At what biaxial strain in the (110) plane does the Young's modulus of Si (diamond) come to 149.37 GPa, within 0.40 GPa? The runs below, done with PBEsol in Quantum ESPRESSO, answer this. Keep in mind that we can run it at -1, 0, +1 and +2 %, and at no other setting.

The first run was at 0 %, with a result of 152.16 GPa.

That is too high, and from one run alone it isn't clear which way to go, so the second run was at +2 %. It gave 145.98 GPa.

Going by a straight line through the last two points, the target should be reached near +0.9 %. The nearest available setting, +1 %, gave 149.31 GPa.

This result is close enough to 149.37 GPa, so no further runs are needed. The search took three runs in total.

I have collected all of these runs in the table below, kept in the order in which they were made.

| strain (%) | Young's modulus (GPa) |
|---|---|
| 0 | 152.16 |
| 2 | 145.98 |
| 1 | 149.31 |